Among 13 crystals of three elements, I wanted one with a mean nearest-neighbour distance of 2.526 Å, to within 0.040 Å. The mean nearest-neighbour distance was calculated with PBE in VASP 6.6.1 for one candidate at a time. This table gives the mean atomic mass of each candidate, known before the search.

```
candidate  structure  mean atomic mass (u)
CrMoTe6        Fm-3m                114.19
HfSn3F10        Pmmm                 51.76
Mn2NiSi        F-43m                 49.16
AlGa7N8        F-43m                 39.19
Li6HgO4     P4_2/nmc                 27.84
SiGeSn            Pm                 73.14
Ti4Al7Co        Imm2                 36.61
Si3Ge4Sn          Cc                 61.69
BaSrAs        I4/mmm                 99.96
ScAlAg2      Heusler                 71.92
Zr2Ti3N5        C2/m                 39.61
La3AlO6         Amm2                 53.97
Cr2FeS4       spinel                 41.15
```

In earlier results for crystals of three elements, the mean nearest-neighbour distance is mostly larger when the mean atomic mass is higher. This trend guides the choice.

The search starts at AlGa7N8, whose mean nearest-neighbour distance is 1.948 Å.

Since the result is below the target, I picked SiGeSn, with a higher mean atomic mass of 73.14 u. Its result is 2.500 Å.

This crystal fits the target within the tolerance, and I stopped the search after two runs.